### Finding the pressure that gives NaHF2 (R-3m) the wanted volume per atom

Here we search for the pressure at which the volume per atom of NaHF2 (R-3m) equals 12.10 Å³ to within 0.08 Å³, using PBEsol in SIESTA. The settings we can compute are limited to 0, 2, 4 and 6 GPa.

The first run, at 6 GPa, gives 10.43 Å³. So far the result is too low. We know that pressure lowers the volume per atom, and that points the search toward 2 GPa. The run with 2 GPa gave 11.38 Å³. From a straight line through the two latest points, the target should lie near -1.0 GPa. At 0 GPa, the nearest available setting, we get 12.07 Å³. That falls within the tolerance, which finishes the search after three runs.